Solving for biaxial strain in the (11-20) plane at a prescribed Fermi velocity of MnTe (NiAs type)

We seek the biaxial strain in the (11-20) plane that brings the Fermi velocity of MnTe (NiAs type) to 3.44 ×10⁵ m/s, within 0.01 ×10⁵ m/s, using PBEsol calculations in VASP. Given: calculations can be carried out at 0, +0.5, +1 and +1.5 % and at no intermediate or further setting.

Starting at 0 %: 3.24 ×10⁵ m/s.
The starting setting was at one end of the range, and it fell short. Hence only settings on the opposite side are left, and +0.5 % is tried next, giving 3.39 ×10⁵ m/s.
The step helped but fell short. Going further, to +1.5 %, gives 3.44 ×10⁵ m/s.
The target is 3.44 ×10⁵ m/s, and this result is within the tolerance. Total: three runs.